For MgIn2 (C2/m), the thickness of a film with (010) faces giving a mean nearest-neighbour distance of 3.1727 Å within 0.0040 Å is sought by calculation (PBEsol, VASP). Runs can be set up at 4.3, 6.5, 8.7 and 10.8 Å. Intermediate settings are not possible.

Initial setting 6.5 Å. Result: 3.1561 Å. Result too low, direction unknown from one point. Run at 8.7 Å gives 3.1700 Å. The target was 3.1727 Å, and this result is within tolerance. Done.